### Screening crystals of two elements by density

Using the unnamed code with PBE, candidates from 14 crystals of two elements are calculated one by one until the density matches 10.5 g/cm³ within 0.3 g/cm³. Each candidate's mean atomic mass is given below. It does not need to be calculated:

```
candidate,mean atomic mass (u)
Si2Br3 (P6/mmm),59.18
Cd4Sn (P-43m),113.67
BeAs2 (cubic Laves),52.95
Co4F (Pm-3m),50.95
AlPd4 (P-3m1),90.53
Cr2Tl (cubic Laves),102.79
Ga2S5 (P-3m1),42.82
AuGe7 (Fm-3m),88.17
ScB4 (P4/mmm),17.64
W4S (P6/mmm),153.48
Zr3P2 (P4/mbm),67.12
WBi (WC type),196.41
MgRe (Fd-3m),105.26
Zn8H (Fm-3m),58.23
```

For crystals of two elements, the mean atomic mass and the density mostly rise together in earlier results, with a higher mean atomic mass going with a higher density. The choice below follows this.

1. First, AuGe7 is calculated, giving 7.6 g/cm³.
2. With the value below the target, Cd4Sn is chosen for its higher mean atomic mass of 113.67 u. It yields 6.3 g/cm³.
3. Against the rule of thumb, Cd4Sn takes the result further from the target. Clearly mean atomic mass is not the only factor, and the search continues. Since the result is too low, we pick a crystal with a higher mean atomic mass, namely W4S (153.48 u), and get 10.5 g/cm³.

The search among the candidates therefore ends with this crystal, whose result lies within the tolerance.